### Locating a target band gap among crystals of space group P3m1

A crystal with a band gap of 0.6 eV, within 0.1 eV, was searched for among 12 crystals of space group P3m1. To this end, the band gap was computed with GPAW 26.7.0, using MS2, for one candidate at a time. The atomic positions and cell parameters had been optimized with r2SCAN before these calculations were performed. The table below summarizes the mean atomic mass of the candidates, which was known prior to the search.

| candidate | mean atomic mass (u) |
|---|---|
| AlCuAg | 66.13 |
| ZnCdTe2 | 108.25 |
| AlGa4InN6 | 42.06 |
| TaNbC | 95.29 |
| Al3GaIn2P6 | 47.18 |
| In3SbP2 | 88.03 |
| SiSn | 73.40 |
| TiSn3O8 | 44.33 |
| Si2GeSn | 61.88 |
| SiC5 | 14.69 |
| Ga3AsN2 | 52.02 |
| Si7Ge | 33.65 |

The choice of the next candidate was based on earlier results for crystals of space group P3m1, according to which a higher mean atomic mass is mostly accompanied by a smaller band gap.

A value of 1.6 eV was obtained for the first candidate, Al3GaIn2P6.

A crystal with a higher mean atomic mass was required, since the result was too high. For SiSn, with 73.40 u, the calculation yielded 0.6 eV.

This crystal matches the target of 0.6 eV within the tolerance and was accordingly taken as the result of the search.